I wanted to find the share of Nb replaced by W at which TaNbC2 (P-6m2) has a mean nearest-neighbour distance of 2.220 Å (tolerance 0.003 Å), so I ran UPET 0.3.1 with PET-OMat-S at several settings. Any run I do has to be at one of 0, 33.3, 66.7 and 100 %, as no other settings are possible.

Starting at 66.7 %, I got a value of 2.235 Å.

Since the value was too high and one run says nothing about the direction, I checked 100 % too and found 2.222 Å. Close enough to the target, so I stopped here.